Using rVV10 in Quantum ESPRESSO 7.5, we look for the biaxial strain in the (110) plane that brings the density of WO3 (ReO3 type) to 6.670 g/cm³, allowing a tolerance of 0.010 g/cm³. Calculations are available only at the following settings: -0.75, 0, +0.75 and +1.5 %.

We begin at +1.5 %, where the calculation yields 6.638 g/cm³. The current value is too low, and the physics offers a clear guide here: stretching a crystal usually lowers its density. Following this, the search turns to 0 %, where the value is 6.761 g/cm³. With the target between the values at 0 % and +1.5 %, a run at the intermediate setting +0.75 % follows. It yields 6.699 g/cm³. It is not possible to reach 6.670 g/cm³ within the tolerance with the available settings. The two neighbouring settings +0.75 % and +1.5 % give results on either side of it, the closer being +0.75 % at 6.699 g/cm³. Taking a straight line between them, the target would correspond to about +1.11 %.